For PdPt3Se8 (R-3), the volume per atom depends on the biaxial strain in the (0001) plane. The aim is a volume per atom of 19.49 Å³, within 0.02 Å³. We calculate it with PBEsol in the unnamed plane-wave code. The choice of setting is limited. A run can be made at 0, +0.8, +1.6 and +2.4 % only.

We begin at 0 %. The result is 19.25 Å³. So far the result is too low. It is known that stretching a crystal usually gives it more volume. The search therefore moves to +0.8 %. The value there is 19.38 Å³. A linear estimate from the last two results points to about +1.48 %. We take the closest setting, +1.6 %, and obtain 19.50 Å³. This lies within the tolerance of the target, so the search ends.